### Screening crystals that contain lanthanum for a target maximum zone-centre phonon frequency without LO shift

To find which of 12 crystals that contain lanthanum reaches a maximum zone-centre phonon frequency without LO shift of 350.2 cm⁻¹, to within 10.0 cm⁻¹, the candidates go through PET-MAD-S 1.6 calculations in UPET 0.3.1 one at a time.

The following table lists the volume per atom of the candidates, known from earlier calculations.

```
candidate           volume per atom (Å³)
La2Ga4Pd3Ir (P4mm)                 19.41
LaGa3Au (I-4m2)                    20.19
La4BiSb (I4mm)                     33.45
Ba2LaTaO6 (C2/m)                   16.16
LaCu2Si2 (I4/mmm)                  16.90
La2PN (R-3m)                       22.00
LaAg3B2 (P6/mmm)                   15.86
La2I3Br3 (P-6)                     35.32
NaLaAl2Ge2 (Pmm2)                  23.71
LaGaRu (P4/nmm)                    22.99
BaLaAg10 (Pmmm)                    22.36
LaIrPb3 (I4mm)                     27.90
```

Among crystals that contain lanthanum, a larger volume per atom has mostly gone with a lower maximum zone-centre phonon frequency without LO shift in earlier results, and the search uses this to pick candidates.

For La2I3Br3, the first candidate, the result is 147.7 cm⁻¹.

The result is too low. Aiming higher, we pick a candidate with a smaller volume per atom, namely LaIrPb3 with 27.90 Å³, and obtain 178.9 cm⁻¹.

That is too low, so the next candidate should have a smaller volume per atom: La2PN, at 22.00 Å³. It gives 347.1 cm⁻¹.

That is close enough to the target to end the search, after three runs, with this crystal.